Sought here is the pressure that gives ZrRu3N4 (Cmmm) a lattice parameter b of 8.551 Å within 0.005 Å. The values come from PBEsol in Quantum ESPRESSO. Sampling is restricted to 0, 3, 6 and 12 GPa, with nothing in between.

First run: 3 GPa, giving 8.630 Å. So far the result is too high. Because pressure usually shortens the lattice parameters, the search turns to 6 GPa. The run there gives 8.604 Å.

Drawing a straight line through the last two points puts the target near 12.1 GPa, so 12 GPa comes next and gives 8.554 Å. This falls within the tolerance, so the search for 8.551 Å ends with three runs.